Among 14 crystals that contain zirconium, one is to be found whose longitudinal speed of sound equals 7.246 km/s within a tolerance of 0.100 km/s. The candidates are calculated one after another, with PET-OMAD-S in UPET 0.3.1.

The mean nearest-neighbour distance of each candidate is known from earlier calculations and is listed in the table below.

```json
[
  {"candidate": "ZrMoN2", "structure": "P3m1", "mean nearest-neighbour distance (Å)": 2.21},
  {"candidate": "ZrHf2Ti2N5", "structure": "C2/m", "mean nearest-neighbour distance (Å)": 2.17},
  {"candidate": "ZrTiV2Si8", "structure": "C222", "mean nearest-neighbour distance (Å)": 2.51},
  {"candidate": "ZrHf5N6", "structure": "C2/m", "mean nearest-neighbour distance (Å)": 2.23},
  {"candidate": "ZrHf2CN2", "structure": "Imm2", "mean nearest-neighbour distance (Å)": 2.25},
  {"candidate": "Zr3TaC4", "structure": "Pm-3m", "mean nearest-neighbour distance (Å)": 2.30},
  {"candidate": "ZrHfSiGe", "structure": "Pm", "mean nearest-neighbour distance (Å)": 2.61},
  {"candidate": "ZrVN", "structure": "P4/nmm", "mean nearest-neighbour distance (Å)": 2.08},
  {"candidate": "ScZr3N4", "structure": "Pm-3m", "mean nearest-neighbour distance (Å)": 2.26},
  {"candidate": "Zr2Hf2CN3", "structure": "Cm", "mean nearest-neighbour distance (Å)": 2.25},
  {"candidate": "ZrSiO4", "structure": "I4_1/amd", "mean nearest-neighbour distance (Å)": 1.71},
  {"candidate": "ZrHfN2", "structure": "P-6m2", "mean nearest-neighbour distance (Å)": 2.25},
  {"candidate": "ZrSi7C8", "structure": "Pm", "mean nearest-neighbour distance (Å)": 1.90},
  {"candidate": "ZrPdSi", "structure": "Pnma", "mean nearest-neighbour distance (Å)": 2.56}
]
```

Earlier results for crystals that contain zirconium show that those with a larger mean nearest-neighbour distance mostly have a lower longitudinal speed of sound. This is used to guide the choice of the next candidate.

The first candidate chosen is ZrHf2CN2. Its longitudinal speed of sound is calculated as 6.284 km/s.

This is too low, so a crystal with a smaller mean nearest-neighbour distance is taken next: ZrVN, whose mean nearest-neighbour distance is 2.08 Å. It gives 7.326 km/s.

This crystal is therefore the one sought, and the search is ended.